I want to know at which pressure the lattice parameter b of AlB5N6 (Cm) reaches 2.623 Å, within 0.002 Å. I answer this with PET-OMAD-S calculations in UPET 0.3.1. The available runs cover 0, 4, 8 and 16 GPa and nothing in between.

The run at 0 GPa comes out at 2.635 Å.

With the value too high, I used what is known from physics: pressure usually shortens the lattice parameters. That pointed me to 8 GPa, and the run gave 2.613 Å.

A linear estimate gives about 4.4 GPa. The nearest available setting is 4 GPa, and there the value is 2.624 Å.

That is within the tolerance, so I ended the search here after three runs.